### Choosing the strain along [001] under uniaxial stress for a desired density in Ba2SrTi3O9 (Pmm2)

This section determines the strain along [001] under uniaxial stress for which Ba2SrTi3O9 (Pmm2) attains a density of 5.56 g/cm³, to within 0.01 g/cm³, using PBE calculations in VASP. The calculations are possible at the settings -3.6, -2.4, -1.2 and 0 % and at no others.

The search begins at 0 %, where the result is 5.49 g/cm³. So far the value is too low. Since stretching a crystal usually lowers its density, the next setting should lie on the side that corrects this, and -1.2 % was chosen. It gave 5.53 g/cm³. The last two runs define a straight line that crosses the target at about -2.1 %. Of the available settings, -2.4 % is closest, and it yields 5.57 g/cm³. This result lies close enough to the target, so no further runs are needed.